Which biaxial strain in the (001) plane gives TbAs (rock salt) a density of states at the Fermi level of 2.51 states/eV per atom, within 0.01 states/eV per atom? We answer this with PBEsol calculations in VASP 6.6.1. Here the calculation accepts only a few settings, namely -2.25, -1.5, -0.75 and 0 %.

At -2.25 %, our first run yields 2.71 states/eV per atom. Our first choice is the setting at one end of the range, and the result is too high. Only one side is left to search. We continue with -0.75 %, which gives 2.58 states/eV per atom. If we draw a straight line through the last two results, it hits the target near +0.06 %. At 0 %, the nearest setting, we obtain 2.51 states/eV per atom. This result meets the target within the tolerance, and the search ends.

For reference, the table sets out all the runs so far, from first to last.

| strain (%) | DOS at the Fermi level (states/eV per atom) |
|---|---|
| -2.25 | 2.71 |
| -0.75 | 2.58 |
| 0 | 2.51 |